Target band gap among crystals of three elements

This page records a search among 12 crystals of three elements for a band gap of 0.52 eV, with a tolerance of 0.04 eV. Each candidate is calculated in turn with r2SCAN+D3(BJ) in VASP. The crystal structures were relaxed beforehand with rev-vdW-DF2.

We already have the mean atomic mass for all the candidates. It is given in the table below.

| candidate | structure | mean atomic mass (u) |
|---|---|---|
| Ta3MoSe8 | Imm2 | 105.9 |
| Ga3In5S8 | Cm | 65.0 |
| TaMo3Se8 | Imm2 | 91.7 |
| As4Te3S3 | Cm | 77.9 |
| ZnSnO2 | Pm | 54.0 |
| TaMoSe4 | C2/m | 98.8 |
| ZnHgSe2 | P-3m1 | 106.0 |
| TaSeS | R-3m | 97.3 |
| Ga2NiS4 | C2/m | 46.6 |
| ZnHgS2 | P-3m1 | 82.5 |
| HgZnTe2 | C2/m | 130.3 |
| CuBiO2 | Pma2 | 76.1 |

For crystals of three elements, previous results suggest that the band gap is usually smaller when the mean atomic mass is higher. This steers the search.

For Ta3MoSe8, the first candidate, the calculated band gap is 0.00 eV. The value falls short of the target, which points to a lower mean atomic mass. The next candidate is As4Te3S3, with 77.9 u, giving 0.53 eV. This crystal is the one sought, which ends the search after two runs.